Finding the pressure at which HfTi3Nb2N6 (P3m1) reaches a wanted lattice parameter c

At which pressure does the lattice parameter c of HfTi3Nb2N6 (P3m1) reach 15.267 Å, within 0.007 Å? We answer this with CHGNet 0.3.0 calculations in the chgnet package. Runs can be performed at 0, 2, 4 and 6 GPa, but not at any intermediate setting.

A first run at 0 GPa gives 15.285 Å. Because pressure usually shortens the lattice parameters, a value that is too high points toward 2 GPa. That run gives 15.251 Å. No available setting meets the tolerance. The neighbours 0 GPa and 2 GPa bracket the target of 15.267 Å, and 2 GPa comes closest at 15.251 Å. Linear interpolation puts the target near 1.1 GPa.